At what biaxial strain in its plane does In4Se3S (single layer) reach a minimum direct gap of 1.173 eV, within 0.020 eV? Calculations with PBEsol in PySCF 2.15.1 can answer that, as follows. All structures used here come from an earlier relaxation with r2SCAN. The set of settings is fixed at 0, +0.8, +1.6 and +2.4 %, and runs outside that set are not possible.

Starting at 0 %, the calculation gives 1.561 eV.

At an end of the range, the first value was too high. There is nothing further out to try, so the search steps inward to +1.6 %, where the value is 1.290 eV.

From a straight line through the two most recent results, the target should be at about +2.29 %. The run at +2.4 %, as close as possible to that, gives 1.165 eV.

That is within tolerance of the target, so the search stops here.

The full list of runs, in the order they were carried out, is below.

| strain (%) | minimum direct gap (eV) |
|---|---|
| 0 | 1.561 |
| 1.6 | 1.290 |
| 2.4 | 1.165 |